Finding the pressure that gives AlIn2N3 (Cmc2_1) a chosen mean nearest-neighbour distance

This part searches for a value of the pressure that brings the mean nearest-neighbour distance of AlIn2N3 (Cmc2_1) to 2.02 Å. Results within 0.01 Å count as a match. The method is SevenNet-0, and the program is SevenNet. The set of possible settings is 0, 5, 10 and 20 GPa, and no others can be run.

The first run, at 0 GPa, gives 2.04 Å. So far the result is too high. Since pressure usually brings the atoms closer together, the next setting should be 10 GPa. The run with 10 GPa gives 2.00 Å. A linear estimate from the last two runs puts the target near 5.0 GPa. The closest setting I can use is 5 GPa. The result there is 2.02 Å. The target of 2.02 Å is met within the tolerance. The search took three runs.